Finding the shear strain between [010] and [100] that gives Si4GeSn2C5 (Cm) a target minimum direct gap

Using r2SCAN+rVV10 in the unnamed code, the shear strain between [010] and [100] was adjusted from run to run to bring the minimum direct gap of Si4GeSn2C5 (Cm) to 0.270 eV, within 0.006 eV. The crystal structures had been relaxed beforehand with r2SCAN, not with the method used for these calculations. The available settings are limited to 0, +2.25, +4.5 and +6.75 %.

The search begins at 0 %, which yields 0.238 eV. An undershoot at the very first run, which used the outermost setting, leaves a single direction open. Moving one step in that direction, to +4.5 %, gives 0.285 eV. A straight line through the last two runs reaches the target at about +3.1 %. The nearest available setting is +2.25 %, which gives 0.254 eV. The search ends without a match. The target of 0.270 eV lies between the results for +2.25 % and +4.5 %, which are neighbours among the available settings, yet both are outside the tolerance. +4.5 % comes closest with 0.285 eV. Interpolating linearly gives roughly +3.4 %.